Target: a volume per atom of 22.53 Å³ for SiGe (Pmm2), within 0.03 Å³. Setting to vary: biaxial strain in the (001) plane. Each value is calculated with PBE in GPAW. Only 0, +0.8, +1.6 and +2.4 % can be used as settings.

The search begins at +2.4 %, where the value is 22.76 Å³.
The value so far is too high. Since stretching a crystal usually gives it more volume, the next setting is +0.8 %. It gives 22.32 Å³.
Draw a straight line through the last two points. It hits the target near +1.56 %. The next run is at +1.6 % and gives 22.54 Å³.
Close enough. The search stops after three runs.